### Adjusting the pressure to set the lattice parameter c of BiFeO3 (R3c)

At which pressure does the lattice parameter c of BiFeO3 (R3c) reach 13.649 Å, within 0.020 Å? We answer this with a series of r2SCAN calculations in VASP 6.6.1. Because the runs could be performed only at 0, 2, 4 and 8 GPa, the search for the wanted value is restricted to these settings.

At 8 GPa, the initial run gives 13.393 Å. The value so far was too low. Because pressure usually shortens the lattice parameters, the next run used 4 GPa, which gave 13.597 Å. Continuing in the same direction, a run at 0 GPa gives 13.841 Å, since the last step had not gone far enough. With the target bracketed by the runs at 0 GPa and 4 GPa, the next calculation at 2 GPa gives 13.709 Å. The target of 13.649 Å falls between the results for 2 GPa and 4 GPa, and since no setting lies between these two, the search stops here without success. Of the pair, 4 GPa comes closest, at 13.597 Å. A linear estimate between the two gives about 3.1 GPa.